This page tracks a search through 12 crystals of space group Amm2 for an effective hole mass of 0.561 mₑ within 0.050 mₑ, with each candidate calculated separately in VASP 6.6.1 at the r2SCAN level.

Below is the minimum direct gap of every candidate as obtained in earlier calculations.

\begin{tabular}{lr}
\hline
candidate & minimum direct gap (eV) \\
\hline
Li5PS4Cl2 & 3.25 \\
Sc2Al3GaN6 & 2.23 \\
Li8SnPbO8 & 2.35 \\
KYHf2O6 & 5.01 \\
SrTi3Pb2O9 & 2.70 \\
ScNbPb2O6 & 3.17 \\
NbAlSn2O6 & 1.84 \\
AlGa2In3N6 & 1.68 \\
Al4Sb3As & 0.85 \\
Al3BP4 & 1.29 \\
AlGaIn6Te8 & 0.42 \\
BaHf2PbO6 & 4.43 \\
\hline
\end{tabular}

Since earlier results for crystals of space group Amm2 show that those with a larger minimum direct gap mostly have a larger effective hole mass, we let the minimum direct gap guide which candidate comes next. The search begins with Al3BP4, at 0.340 mₑ. Below target. The next choice is AlGa2In3N6, with a larger minimum direct gap of 1.68 eV. Its result is 0.539 mₑ. That matches the target of 0.561 mₑ closely enough, and this crystal is the one the search was after.